Search across 12 crystals of two elements. Target volume per atom: 27.05 Å³ ± 0.70 Å³. Each candidate is run with r2SCAN in the unnamed plane-wave code. Mean atomic mass, already available, per candidate:

| candidate | structure | mean atomic mass (u) |
|---|---|---|
| TiO2 | I4_1/amd | 27 |
| TiO | NiAs type | 32 |
| MoTe2 | P6_3/mmc | 117 |
| LaAs | rock salt | 107 |
| SiO2 | P2_13 | 20 |
| SnO2 | I4/m | 50 |
| Fe7Co | Im-3m | 56 |
| SiN | NiAs type | 21 |
| ZrC | Pm | 52 |
| AgCl | NiAs type | 72 |
| Ga2S3 | P-3m1 | 47 |
| MgS | wurtzite | 28 |

Guide for the selection: in earlier results for crystals of two elements, mean atomic masses and volumes per atom mostly rise together.

The first crystal calculated is TiO2, with a volume per atom of 11.41 Å³. This lies below the target. A crystal with a higher mean atomic mass is tried next: MoTe2, at 117 u. The result is 27.00 Å³. Target met. This crystal ends the search after two runs.